# Which strain along [010] under uniaxial stress brings the transverse strain of SiGeN2O (Cc) to a set value?

At which strain along [010] under uniaxial stress does the transverse strain of SiGeN2O (Cc) reach 0.121 %, within 0.030 %? You answer this with BLYP calculations in SIESTA 5.4.2. You can run the calculation only at -2, -1, +1 and +2 %.

Run one uses +1 % and returns -0.143 %. The current value is too low. From physics we know that a crystal that is stretched in one direction usually shrinks across it, so -2 % is the sensible next choice. It yields 0.235 %. A straight line through the two latest points meets the target at roughly -1.1 %. At -1 %, the nearest setting, the result is 0.117 %. With this result the search is complete.